ZnAu (CsCl type) and pressure: a step-by-step search for a wanted lattice parameter a

Our question is at what pressure the lattice parameter a of ZnAu (CsCl type) reaches 3.0956 Å, allowing a tolerance of 0.0040 Å. To answer it, we run calculations with PET-OMat-S in UPET 0.3.1. Only 0, 4, 8 and 12 GPa are available as settings for the runs, and any answer must be chosen from among them.

The first run is made at 0 GPa and gives a value of 3.1856 Å.
Because the current value is too high, we need to push it the other way. Here a basic physical fact helps: pressure usually shortens the lattice parameters. Following it, we choose 4 GPa and obtain 3.1504 Å.
A straight line through the last two runs reaches the target at about 10.2 GPa. The nearest setting available is 12 GPa, and it gives 3.0960 Å.
This is close enough to 3.0956 Å to count as a match, so no further runs are needed. In total we made three runs.